Adjusting the volume per atom to give C (bcc) a chosen pressure

The aim is a pressure of -12.7 GPa for C (bcc), within 0.8 GPa, by changing the volume per atom. Each setting was calculated with revPBE, using VASP. Since the calculations can only be done at 6.251, 6.523, 7.067, 7.338 and 7.61 Å³, the question really comes down to which of these settings gets closest.

A first run at 6.523 Å³ gives 7.5 GPa.

The current result is too high, and a smaller volume means a higher pressure. Putting those two together, the next setting to try was 7.338 Å³. It gave -11.3 GPa.

The value moved toward the target, though not far enough. Going further, to 7.61 Å³, gives -15.2 GPa.

The search ends without a match. The target of -12.7 GPa falls between the results for the neighbouring settings 7.338 Å³ and 7.61 Å³, and both miss it by more than the tolerance. 7.338 Å³ comes closest, with -11.3 GPa. Interpolating linearly, the target would be reached at roughly 7.44 Å³.